Screening crystals that contain potassium for a specified band gap

Among 12 crystals that contain potassium, one is sought whose band gap lies within 0.30 eV of 2.48 eV. Each candidate is calculated in turn with GLLB-SC in GPAW. Before these calculations, all structures were relaxed with PBEsol.

The candidates with their known mean atomic mass are as follows.

```
candidate	structure	mean atomic mass (u)
K3Sb	P6_3/mmc	59.8
K3NbO8	I-42m	28.2
KSr2AsI2	P-6m2	90.5
Cs2KYCl6	Fm-3m	60.7
K4BeP2	R-3m	32.5
KO	P6_3/mmc	27.5
K4HgP2	R-3m	59.8
KS	P-62m	35.6
K3Bi	P6_3/mmc	81.6
KHS	P2_1/m	24.1
K2TlAgF6	Fm-3m	50.4
K2SiF6	Fm-3m	24.5
```

The choice is guided by earlier results for crystals that contain potassium: in most of them, a higher mean atomic mass is accompanied by a smaller band gap.

The search starts with K3Bi, which gives 1.73 eV. The result falls short of the target. The next candidate therefore has a lower mean atomic mass: K3Sb (59.8 u), which gives 2.43 eV. The result matches the target of 2.48 eV, so this crystal is the one looked for, found after two runs.